# Searching crystals with the wurtzite structure for a given band gap

The search covers 10 crystals with the wurtzite structure, looking for a band gap of 4.12 eV give or take 0.20 eV. Each candidate is calculated in turn, with revTPSS in VASP. Crystal structures were relaxed with PBE before these calculations.

The mean atomic mass of each candidate is already known and is listed below.

| candidate | mean atomic mass (u) |
|---|---|
| AlN | 20.5 |
| CrSe | 65.5 |
| BN | 12.4 |
| NbN | 53.5 |
| SiSn | 73.4 |
| SiC | 20.0 |
| NbAs | 83.9 |
| SiGe | 50.4 |
| GeSn | 95.7 |
| InN | 64.4 |

Among crystals with the wurtzite structure, a higher mean atomic mass has mostly gone with a smaller band gap in earlier results. The search uses this as a guide, within crystals with the wurtzite structure.

1. NbAs is calculated first and gives 0.00 eV.
2. Since the value is too low, AlN is chosen for its lower mean atomic mass of 20.5 u. Its result is 4.00 eV.

This is the crystal that was looked for, so the search ends here.